In-plane stress of AlIn4Sb3P2 (Imm2) as a function of biaxial strain in the (001) plane

This search looks for the biaxial strain in the (001) plane that gives AlIn4Sb3P2 (Imm2) an in-plane stress of 0.3 GPa, with a tolerance of 0.1 GPa. All runs use MACE-MPA-0 in MACE 0.3.16. The available settings are limited to -1, -0.5, +0.5 and +1 %.

A first calculation at +1 % yields 0.6 GPa. So far the value was too high. The next setting, -0.5 %, lies on the side indicated by the fact that more stretching needs more tensile stress. Its result was -0.3 GPa. A linear estimate from the last two results puts the target near +0.50 %. The closest setting is +0.5 %, which gives 0.3 GPa. This meets the target of 0.3 GPa within the tolerance, and the search stops after three runs.

All runs are listed below in the order in which they were carried out.

```
strain (%)  in-plane stress (GPa)
1                             0.6
-0.5                         -0.3
0.5                           0.3
```